At which pressure does the lattice parameter a of MgZnO2 (P-4m2) come to 3.223 Å, within 0.002 Å? This is determined here by calculations with PBEsol, carried out in Quantum ESPRESSO. Only the settings 0, 4, 8 and 12 GPa were available for the runs.

The search begins at 0 GPa, with a result of 3.248 Å. At this point the result is too high. It is known that pressure usually shortens the lattice parameters. This points the search toward 4 GPa, where the value is 3.224 Å. The result lies within the tolerance, and the search is complete after two runs.